Of 11 crystals that contain zinc, one with a minimum direct gap of 4.0 eV, within 0.2 eV, is sought. Each candidate is calculated in turn with PBE0@PBE in GPAW. Structural relaxation was done separately, with PBE. The mean atomic mass of each candidate is already known:

| candidate | structure | mean atomic mass (u) |
|---|---|---|
| MgZnW2O8 | P2 | 49 |
| ZnSnF6 | Pm | 37 |
| Zn3SnO4 | P3m1 | 47 |
| MgZnSe2 | P3m1 | 62 |
| ZnBe3O4 | Amm2 | 20 |
| Zn4PTe2Br | Pmm2 | 78 |
| K2Zn3P2I2 | Ima2 | 66 |
| Zn3BeTe4 | Cm | 89 |
| MgHfZnSiO6 | R3 | 39 |
| ZnSnO2 | R-3m | 54 |
| MgZn3Se2S2 | P3m1 | 55 |

In earlier results for crystals that contain zinc, the minimum direct gap is mostly smaller where the mean atomic mass is higher. This is used to select among the candidates. For MgHfZnSiO6, the first candidate, the minimum direct gap is 6.6 eV. Too high, so a crystal with a higher mean atomic mass is next: K2Zn3P2I2, with mean atomic mass 66 u. It gives 4.0 eV. The target is 4.0 eV, and this crystal meets it. Total: two runs.